Task: among 10 crystals that contain tin, locate one whose band gap lies within 0.090 eV of 1.367 eV. Each candidate gets its own PBEsol calculation in the unnamed code. The table lists the formation energy of every candidate, taken from earlier calculations.

\begin{tabular}{lrr}
\hline
candidate & structure & formation energy (eV/atom) \\
\hline
MgSn3O4 & P-1 & -1.57 \\
SnC7 & P3m1 & 0.89 \\
Sn4C3O & R-3m & 0.65 \\
HgSn5Se6 & C2/m & -0.38 \\
Ni2CuAg3Sn2 & Pm & 0.00 \\
Zn2SnO4 & Pbam & -1.55 \\
BaSrHfSnO6 & P4\_2/mmc & -2.86 \\
WSnO5 & I4mm & -1.74 \\
ZrSnO3 & P4mm & -2.47 \\
GeSnPb3C3 & P3m1 & 1.17 \\
\hline
\end{tabular}

Among crystals that contain tin, a higher formation energy mostly goes with a smaller band gap, according to earlier results. The search uses this to pick candidates. We start with WSnO5 and get 2.208 eV. The result lies above the target. Next is HgSn5Se6, whose formation energy is higher (−0.38 eV/atom), and it yields 0.000 eV. From the last two results, a straight line places the target at a formation energy of about −1.22 eV/atom. Zn2SnO4, with −1.55 eV/atom, lies closest and yields 1.306 eV. That matches 1.367 eV, and the search ends with this crystal after three runs.